# Biaxial strain in the (001) plane as a means to set the volume per atom of SnS (Cmcm)

This search seeks the biaxial strain in the (001) plane at which the volume per atom of SnS (Cmcm) equals 25.20 Å³ within 0.06 Å³, computed with HSE06 in VASP. The accessible settings are restricted to 0, +1, +2 and +3 %.

The run at 0 % returns 24.47 Å³. With the value too low, the next step follows from physics: stretching a crystal usually gives it more volume. Hence +2 %, giving 25.21 Å³. The result lies within tolerance, so the search stops after two runs.